The maximum zone-centre phonon frequency without LO shift of Ga2Au (antifluorite) should come to 186 cm⁻¹, within 2 cm⁻¹. I searched for the pressure that does this, using PBE+D3 in CP2K 2026.2. The calculations can only be done at 0, 2.5, 5 and 10 GPa, so those are the values to pick from.

The starting point was 0 GPa, which gave 153 cm⁻¹. My first run was at an end of the range. The value came out too low. That leaves settings on one side only, so I moved to 5 GPa. It gives 170 cm⁻¹. A straight line through the two latest results hits the target near 9.7 GPa. The nearest setting is 10 GPa, and there the result was 185 cm⁻¹. This lies within the tolerance of the target. The search took three runs.